The question is at which biaxial strain in the (0001) plane the band gap of GaIn3Se4 (P3m1) reaches 0.555 eV, to within 0.030 eV. Calculations with VASP at the PBE+D3(BJ) level are used to answer it. Calculations are, however, available only at -2, -1, 0 and +1 %, so the answer must be drawn from these settings alone.

We begin at 0 %, which gives 0.350 eV. The value falls short of the target. Since one run alone does not reveal the direction of change, a further calculation is performed at +1 %, yielding 0.175 eV.

A linear estimate from the last two points places the target near -1.2 %, so the next run is at -1 %, the closest setting available. It gives 0.535 eV. With 0.535 eV at -1 %, the target of 0.555 eV is met, after three runs.